At which strain along [0001] under uniaxial stress does SiO2 (P6_3/mmc) reach a band gap of 5.718 eV, within 0.010 eV? This is determined by calculations with RPBE in SIESTA. Calculations are available only at -0.8, 0, +0.8 and +1.6 %.

Starting value: 5.893 eV at 0 %. Above target, direction unknown. Next run at +0.8 %: 5.812 eV. From the last two points, a straight line predicts the target at about +1.73 %. Running at +1.6 %, the nearest available value, gives 5.713 eV. That lies within the tolerance, so no further runs are made.